We want to find the strain along [001] under uniaxial stress at which Nd2CuO4 (I4/mmm) has a density of 7.97 g/cm³, allowing a tolerance of 0.01 g/cm³. The calculations use LDA in VASP. The calculations are restricted to the following settings: -1.5, -0.75, 0, +0.75 and +1.5 %.

At 0 %, the starting point, the result is 8.01 g/cm³. Because stretching a crystal usually lowers its density, a result that is too high tells us which side of the range to try next. We therefore choose +0.75 % and obtain 7.97 g/cm³. Since this matches the target of 7.97 g/cm³ within the tolerance, no further runs are needed.